Finding the biaxial strain in the (100) plane at which Ga2In3As5 (C2) reaches a target mean nearest-neighbour distance

Calculations with r2SCAN in VASP were used to determine the biaxial strain in the (100) plane at which Ga2In3As5 (C2) attains a mean nearest-neighbour distance of 2.5380 Å, within 0.0020 Å. Only the settings -1.2, 0, +1.2 and +2.4 % are accessible in the present set of runs.

At 0 %, the initial calculation yields 2.5141 Å. At this stage the result was too low. It is known that stretching a crystal usually moves its atoms apart, so +2.4 % was chosen next, giving 2.5379 Å. Since this result is within the tolerance, no further runs were needed. In total, the search took two runs.